**Ta2O5 (Pmm2): search over biaxial strain in the (001) plane for a target band gap**

Goal: a band gap of 2.00 eV for Ta2O5 (Pmm2), within 0.01 eV, by tuning the biaxial strain in the (001) plane. Calculations: PBE in VASP 6.6.1. Runs are possible at -1, 0, +1 and +2 % and at no other setting.

I started at +1 % and got 1.93 eV.

That is too low, and one run does not tell me which way to go, so I made a second run at +2 %. It gives 1.87 eV.

By a straight line through the last two results, the target lies at about -0.2 %. I ran the nearest setting, 0 %, and got 2.00 eV.

Good enough: the result is within tolerance, and I made three runs in total.